Problem: which of the 14 films with (10-10) faces has an ionisation energy of 5.915 eV, to within 0.100 eV? The ionisation energy is calculated with HSE06 in VASP, one candidate at a time. All structures were first relaxed using r2SCAN. The following table lists the band gap for each candidate, taken from earlier calculations.

| candidate | crystal structure | film | band gap (eV) |
|---|---|---|---|
| CdS(10-10) | wurtzite | 10.7 Å | 2.5 |
| AlInCu2O4(10-10) | P-3m1 | 13.3 Å | 1.7 |
| BN(10-10) | wurtzite | 6.6 Å | 5.6 |
| MgTe(10-10) | NiAs type | 14.5 Å | 1.9 |
| Li2SnF6(10-10) | P-31m | 8.7 Å | 7.9 |
| Cs2ScCoBr6(10-10) | P-3m1 | 13.1 Å | 2.1 |
| InSb(10-10) | wurtzite | 15.9 Å | 0.9 |
| CdCN2(10-10) | R-3m | 6.1 Å | 1.6 |
| HgTe(10-10) | wurtzite | 15.9 Å | 0.7 |
| InN(10-10) | wurtzite | 6.1 Å | 1.3 |
| MgPb3S4(10-10) | R-3m | 3.5 Å | 1.0 |
| Al5GaN6(10-10) | P31m | 14.1 Å | 4.2 |
| ZnHgS2(10-10) | P6_3mc | 3.4 Å | 2.4 |
| ScAl2GaO6(10-10) | P-3m1 | 5.4 Å | 3.9 |

We are guided by earlier results for films with (10-10) faces: where the band gap is larger, the ionisation energy is mostly higher as well.

The first candidate is ScAl2GaO6(10-10). Its ionisation energy comes out at 7.440 eV. The result is too high, so a crystal with a smaller band gap comes next: MgTe(10-10), with a band gap of 1.9 eV. It gives 6.121 eV. From the last two results, a straight line places the target at about 1.6 eV in band gap. We take CdCN2(10-10) (1.6 eV) and obtain 5.903 eV. This crystal therefore meets the requirement, which ends the search.